The pressure required for a set density in Ge (P6_3/mmc)

Which pressure gives Ge (P6_3/mmc) a density of 5.427 g/cm³, to within 0.040 g/cm³? Calculations with PBE in VASP are used to find out. Consider only 0, 1.5, 3 and 6 GPa, since runs at any other setting are not possible here.

We begin at 0 GPa and obtain 5.056 g/cm³.

The current result is too low. It is known that pressure raises the density. The search therefore moves to 1.5 GPa, which gives 5.176 g/cm³.

From the last two runs, a linear estimate gives 4.6 GPa. The run at the nearest setting, 6 GPa, yields 5.506 g/cm³.

Since the target falls between the values at 1.5 GPa and 6 GPa, we try 3 GPa, which lies in between, and obtain 5.289 g/cm³.

Result. Between 3 GPa and 6 GPa there is no further setting, and the target 5.427 g/cm³ lies between their results. Neither is within the tolerance. The best available choice is 6 GPa, which gives 5.506 g/cm³. Interpolating linearly, the target corresponds to about 4.9 GPa.